For Y (hcp), I want the pressure that puts the lattice parameter a at 3.520 Å, within 0.006 Å. The runs use PW91 in SIESTA 5.4.2. The available settings are 0, 1.5, 3 and 4.5 GPa, and I have no runs between them.

At 0 GPa, the first result is 3.635 Å. So far the result is too high, and pressure usually shortens the lattice parameters. I therefore tried 1.5 GPa next and got 3.593 Å. The last two runs, joined by a straight line, point to about 4.1 GPa. I take 4.5 GPa as the nearest setting and obtain 3.519 Å. This result is within the tolerance, which ends the search after three runs.

The following table gives every run from the steps above, listed in the order I ran them.

| pressure (GPa) | a (Å) |
|---|---|
| 0 | 3.635 |
| 1.5 | 3.593 |
| 4.5 | 3.519 |